For GaIn3O6 (R3), I searched for the strain along [0001] under uniaxial stress that sets its minimum direct gap to 1.196 eV, within 0.010 eV, using PBE in VASP. The settings available to me were limited to -2.4, -1.2, 0, +1.2 and +2.4 %.

I started at 0 % and got 1.249 eV. Since the value is too high and one run cannot show the direction, I added a run at -1.2 %. It gives 1.296 eV. By a straight line through the last two points, the target should lie around +1.4 %. At +1.2 %, the nearest setting, the result is 1.194 eV. That is close enough to the target of 1.196 eV, so the search ends after three runs.